Screening crystals that contain indium for a target band gap

Calculations with LDA in Quantum ESPRESSO, done for one candidate at a time, are used to find which of 12 crystals that contain indium has a band gap of 0.673 eV, within 0.080 eV. The crystal structures were relaxed with PBEsol before these calculations.

Below, each candidate appears with its known mean atomic mass.

| candidate | mean atomic mass (u) |
|---|---|
| In8CdAu (C222) | 122.79 |
| ZnInPS (R3m) | 60.81 |
| Cs2LiInI6 (P4/mmm) | 114.90 |
| In8CdNi (C222) | 108.97 |
| TaInO2 (R-3m) | 81.94 |
| InTlS2 (I4/mcm) | 95.83 |
| YScInN3 (Imm2) | 48.45 |
| InCuAgPd (F-43m) | 98.16 |
| GaInO3 (R32) | 46.51 |
| ScInO3 (R-3) | 41.55 |
| Al4InSb5 (R3m) | 83.15 |
| Al2GaInN4 (I-42m) | 36.82 |

Since earlier results for crystals that contain indium show a smaller band gap mostly where the mean atomic mass is higher, the candidates are chosen with this in mind. The search begins with Cs2LiInI6, which gives 0.000 eV. For InTlS2, chosen for its lower mean atomic mass of 95.83 u after a result that was too low, the calculation gives 0.599 eV. With this crystal found, the search is complete after two runs.